### Memo: biaxial strain in the (0001) plane needed to reach a target density for CaAlCuSb2 (P3m1)

Question: at which biaxial strain in the (0001) plane does the density of CaAlCuSb2 (P3m1) reach 4.90 g/cm³, within 0.01 g/cm³? Calculations with PBEsol in VASP 6.6.1 are used to answer it. Only the following settings can be checked: -0.75, 0, +0.75 and +1.5 %.

First, at +0.75 %: 4.86 g/cm³. So far the value is too low, and stretching a crystal usually lowers its density. On that basis -0.75 % is next. Outcome: 4.94 g/cm³. From the last two points, a linear estimate places the target at about 0.00 %. The run at 0 %, the closest setting, returns 4.90 g/cm³. The result meets the target (4.90 g/cm³) within tolerance. Search complete.